This section determines the share of Si replaced by Sn at which La2AuPt3Si4 (Amm2) attains a volume per atom of 19.64 Å³, with a tolerance of 0.20 Å³. All runs use PBEsol in the unnamed plane-wave code. Runs are possible at 0, 25, 50, 75 and 100 % and at no other setting.

The first run, at 75 %, gives 21.78 Å³. The first result is too high. A second run at 50 % is needed to see the trend, and it gives 20.93 Å³. The value moved toward the target without reaching it. We therefore go on to 25 %, which yields 19.66 Å³. This lies within the tolerance. The search ends here.